### Finding the pressure at which ZrTi5 (P-6m2) reaches a target lattice parameter c

We search for the pressure at which the lattice parameter c of ZrTi5 (P-6m2) equals 13.5849 Å within 0.0300 Å, using WC in SIESTA. Runs can only be done at 0, 5, 10 and 20 GPa. Nothing in between is available.

The search begins at 0 GPa, with a result of 14.1553 Å. We know that pressure usually shortens the lattice parameters. With the value so far too high, the next setting to try is 10 GPa. It gives 13.8265 Å.

A straight line through the last two runs reaches the target at about 17.3 GPa. The nearest available setting is 20 GPa, which gives 13.5867 Å. The target of 13.5849 Å is met within the tolerance, and the search finishes after three runs.